At which biaxial strain in the (100) plane does the volume per atom of InNi6As (P4/mmm) reach 12.35 Å³, within 0.02 Å³? This is answered here by calculations with PBE in SIESTA 5.4.2. For this question, results exist at -1.2, 0, +1.2 and +2.4 % only.

At +2.4 %, the starting point, the result is 12.63 Å³. The value so far is too high. Since stretching a crystal usually gives it more volume, the next setting to try is +1.2 %, which gives 12.53 Å³. A linear estimate from the last two results puts the target near -1.0 %. We run the closest available setting, -1.2 %, and obtain 12.30 Å³. With the target bracketed by the runs at -1.2 % and +1.2 %, the next setting is 0 %, between them. This gives 12.42 Å³. Here the target falls in a gap. The results for the neighbouring settings -1.2 % and 0 % lie on either side of 12.35 Å³, and neither is within the tolerance. The nearest is -1.2 %, which gives 12.30 Å³. A linear estimate between the two places the target at roughly -0.7 %.